Point defects in crystals that contain selenium: search for a crystal with the required maximum gap near the Fermi level

The task was to find which of 8 point defects in crystals that contain selenium has a maximum gap near the Fermi level of 0.496 eV, within 0.030 eV. The maximum gap near the Fermi level was calculated for one candidate at a time with PBEsol in GPAW. Values of distance to the site's neighbours for all candidates, taken from previous calculations, were as follows.

| candidate | crystal structure | defect | mean distance to neighbours (Å) |
|---|---|---|---|
| ZnSe2 | Pa-3 | As-doped, cell of 24 atoms | 2.4869 |
| Zn2SeS | P-4m2 | 25% Mn | 2.4257 |
| Zn2TeSe | P-4m2 | Cd-doped, cell of 32 atoms | 2.6862 |
| HfSe2 | – | I-doped, sheet, cell of 36 atoms | 2.9798 |
| BiSbTeSe2 | – | P-doped, sheet, cell of 20 atoms | 2.6683 |
| Sn2SeS3 | Imm2 | Br-doped, cell of 24 atoms | 2.8834 |
| Ga4Te2SeS | – | 6.25% Ge, sheet | 2.5424 |
| ZnSe | wurtzite | As-doped, cell of 36 atoms | 2.3842 |

Among point defects in crystals that contain selenium, earlier data showed distance to the site's neighbours and maximum gap near the Fermi level mostly moving in opposite directions: a larger distance to the site's neighbours usually meant a smaller maximum gap near the Fermi level. Candidates were picked accordingly.

Run one was done for As-doped ZnSe and gave 1.157 eV. The value was above the target. Cd-doped Zn2TeSe followed, with a larger distance to the site's neighbours of 2.6862 Å, and yielded 0.878 eV. Since the value exceeded the target, Br-doped Sn2SeS3 was chosen for its larger distance to the site's neighbours of 2.8834 Å. The result was 0.442 eV. The search was closed after three runs with no crystal found. The guiding rule and the results placed the required distance to the site's neighbours between 2.6862 Å and 2.8834 Å. No remaining candidate had a distance to the site's neighbours in that interval. The nearest value recorded was 0.442 eV, for Br-doped Sn2SeS3.